**Which shear strain between [001] and [100] gives Ti2CuAg (P4mm) the desired mean nearest-neighbour distance**

Target: a mean nearest-neighbour distance of 2.686 Å for Ti2CuAg (P4mm), within 0.002 Å. Setting: shear strain between [001] and [100]. Method: PET-OMat-S in UPET 0.3.1. Calculations are available only at 0, +1.12, +2.25 and +3.38 %.

A first run at 0 % yields 2.697 Å. The search began at an end of the available settings. That result exceeds the target. The next candidate is +1.12 %, on the only side left. It yields 2.686 Å. The tolerance is met, and the search ends here.